Matching a target bulk modulus within crystals of space group Pmn2_1

Sought is a crystal among 12 crystals of space group Pmn2_1 whose bulk modulus lies within 4.0 GPa of 151.7 GPa. Calculations use PET-OMat-S in UPET, one candidate after another. For each candidate, earlier calculations provide the mean nearest-neighbour distance:

| candidate | mean nearest-neighbour distance (Å) |
|---|---|
| CoPdGe2 | 2.42 |
| NbPd2MoSi2 | 2.49 |
| AlNiPtAs | 2.46 |
| SrHfRu2Ge2 | 2.63 |
| Mn2Ir2SiSn | 2.52 |
| AlNiPdBi | 2.59 |
| Ta2NbCrP4 | 2.46 |
| CoPdSiGe | 2.38 |
| ZrVSi2 | 2.51 |
| NdCoB2 | 2.07 |
| MnFeB2 | 1.98 |
| ZrNiSi2 | 2.46 |

For crystals of space group Pmn2_1, earlier results suggest that a larger mean nearest-neighbour distance mostly comes with a lower bulk modulus. The candidates are picked with this in mind.

Candidate one, AlNiPdBi, has a bulk modulus of 103.1 GPa.

Below the target: a smaller mean nearest-neighbour distance is needed, and CoPdSiGe, at 2.38 Å, gives 154.2 GPa.

This is the crystal that was looked for, so the search ends here.